The task: find one of 10 crystals of three elements whose elastic constant C33 is 137.3 GPa, within 20.0 GPa. We calculate candidates one by one with PBEsol in the unnamed code.

Earlier work gives us the mean nearest-neighbour distance for all candidates. The table collects them.

| candidate | structure | mean nearest-neighbour distance (Å) |
|---|---|---|
| VMo3N4 | P-6m2 | 2.1209 |
| GaAlAs2 | P3m1 | 2.4509 |
| In2HgTe4 | I-42m | 2.8152 |
| NbGaN2 | P3m1 | 1.9818 |
| NaZnP | P4/nmm | 2.6382 |
| Hf3TaC4 | P4/mmm | 2.2523 |
| Sc2TeSe | R-3m | 2.7333 |
| Al4CuRu | I422 | 2.5421 |
| TiAgRu2 | I-4m2 | 2.7143 |
| Cs5RbF6 | P-3m1 | 2.9402 |

Earlier results for crystals of three elements show that those with a larger mean nearest-neighbour distance mostly have a lower elastic constant C33. We use this to guide the choice.

1. Candidate one is NbGaN2. The calculation gives 378.5 GPa.
2. We need a lower value, so we move to a larger mean nearest-neighbour distance. Hf3TaC4 has 2.2523 Å and gives 605.7 GPa.
3. The rule of thumb fails for Hf3TaC4. Its value moves the wrong way. The mean nearest-neighbour distance explains only part of the trend. The search continues. We need a lower value, so we move to a larger mean nearest-neighbour distance. In2HgTe4 has 2.8152 Å and gives 38.3 GPa.
4. We draw a straight line through the last two points. It predicts the target near a mean nearest-neighbour distance of 2.7170 Å. The closest remaining candidate is TiAgRu2 (2.7143 Å). Its result is 320.8 GPa.
5. The linear estimate gives a mean nearest-neighbour distance of about 2.7798 Å. Of the crystals left, Sc2TeSe lies nearest, at 2.7333 Å. We get 124.2 GPa.

This crystal meets the target. No further calculation is needed.